## Co2Sn3Pb (Fmm2): adjusting the pressure to set the minimum optical phonon frequency

The task is to find the pressure that gives Co2Sn3Pb (Fmm2) a minimum optical phonon frequency of 96.08 cm⁻¹ within 0.80 cm⁻¹. Each run is an r2SCAN calculation in the unnamed code. We can run the calculations at 0, 2, 4, 6 and 8 GPa and at no other setting.

A first calculation at 8 GPa returns 102.93 cm⁻¹. The first result, taken at the outermost setting, exceeded the target. The search can only move one way from there, so 4 GPa followed, giving 95.94 cm⁻¹. That is within the tolerance, so the search stops here. Between the calculated points, 96.08 cm⁻¹ would be hit at about 4.08 GPa.